Here we search 11 crystals of space group R3m for an effective electron mass of 0.40 mₑ, allowing 0.01 mₑ either way. Every calculation is an r2SCAN run in VASP, made for one candidate before moving on. It should be borne in mind that the atomic positions and cell shapes come from a prior relaxation with PBEsol.

Earlier calculations have provided the minimum direct gap for every candidate. These are collected in the following table.

<table>
<tr><th>candidate</th><th>minimum direct gap (eV)</th></tr>
<tr><td>Ga3AlAs4</td><td>1.16</td></tr>
<tr><td>Al2CS</td><td>2.13</td></tr>
<tr><td>TiSiC2</td><td>1.66</td></tr>
<tr><td>Y2ScInN4</td><td>1.90</td></tr>
<tr><td>MgGeN2</td><td>0.57</td></tr>
<tr><td>Al2AsP</td><td>2.61</td></tr>
<tr><td>Sc2Zn2CdO6</td><td>1.88</td></tr>
<tr><td>InBN2</td><td>1.14</td></tr>
<tr><td>AlBN2</td><td>4.54</td></tr>
<tr><td>LiSbTeO</td><td>1.81</td></tr>
<tr><td>Mg3ScGaO6</td><td>3.30</td></tr>
</table>

Previous results for crystals of space group R3m suggest that a larger minimum direct gap generally accompanies a larger effective electron mass. The choice of candidate is guided by this.

For the first candidate, Sc2Zn2CdO6, we obtain an effective electron mass of 0.38 mₑ. That is too low, so we turn to a crystal with a larger minimum direct gap: Y2ScInN4, whose minimum direct gap is 1.90 eV. It gives 0.40 mₑ. That matches the target of 0.40 mₑ, so this crystal is the one sought.